### Searching crystals of space group R-3m for a given elastic constant C44

Among 12 crystals of space group R-3m, we seek an elastic constant C44 of 154.2 GPa, within 5.0 GPa. Each trial is one PET-OMat-S calculation in UPET 0.3.1. From earlier calculations, the candidates have the following values of mean nearest-neighbour distance.

| candidate | mean nearest-neighbour distance (Å) |
|---|---|
| LaLuH6 | 2.21 |
| Zr6TiN7 | 2.27 |
| Pb5SeS4 | 3.02 |
| TiNb3Al4Ru8 | 2.65 |
| GaCo3SnS2 | 2.28 |
| La2Mg17 | 3.05 |
| HfTa2Nb2N5 | 2.21 |
| Y2Sc3N5 | 2.32 |
| Y2ScGaN4 | 2.30 |
| BeSnSe2 | 2.65 |
| Al2CO | 1.97 |
| Li4InAgGe2 | 2.70 |

Earlier results for crystals of space group R-3m show mean nearest-neighbour distance and elastic constant C44 mostly moving in opposite directions: a larger mean nearest-neighbour distance, a lower elastic constant C44. The next candidate is chosen accordingly. Calculating Y2Sc3N5 first yields an elastic constant C44 of 128.4 GPa. This is too low, so a crystal with a smaller mean nearest-neighbour distance comes next: HfTa2Nb2N5, with a mean nearest-neighbour distance of 2.21 Å. It gives 152.0 GPa. The search ends here: this crystal is the one sought, after two runs.